The goal is the share of Zn replaced by Cd at which Zn4SeS3 (Cm) has a mean nearest-neighbour distance of 2.353 Å, to within 0.006 Å. Runs use PBEsol in VASP. Runs are only possible at the settings 0, 25, 50, 75 and 100 %.

The search begins at 50 %, with a result of 2.403 Å. The result lies above the target. To find the direction, a second run at 0 % follows, giving 2.335 Å. The runs at 0 % and 50 % lie on either side of the target. A run at 25 % in between gives 2.364 Å. Between 0 % and 25 % there is no further setting, and the target 2.353 Å lies between their results. Neither is within the tolerance. The closest result is 2.364 Å, from 25 %. Interpolating linearly, the target would be met at about 16 %.

The table below lists all runs described above, in the order in which they were made.

```
share replaced (%)  mean nearest-neighbour distance (Å)
50                                                2.403
0                                                 2.335
25                                                2.364
```